### Setting the maximum zone-centre phonon frequency without LO shift of BAs (zinc blende) by adjusting the biaxial strain in the (110) plane

The task is to find the biaxial strain in the (110) plane that brings the maximum zone-centre phonon frequency without LO shift of BAs (zinc blende) to 738.3 cm⁻¹ within 1.0 cm⁻¹. I use HSE06 in VASP 6.6.1 for each run. I can only carry out calculations at -1, 0, +1 and +2 % and at no other setting.

A first run at 0 % yields 720.5 cm⁻¹.

The result falls short of the target. I do not yet know the direction, so I try +1 % next, giving 714.6 cm⁻¹.

Wrong direction. I switch to the other side, at −1 %, and find 738.4 cm⁻¹.

The result lies within the tolerance, and I end the search.

Interpolating between the runs, I would expect exactly 738.3 cm⁻¹ at about −0.99 %.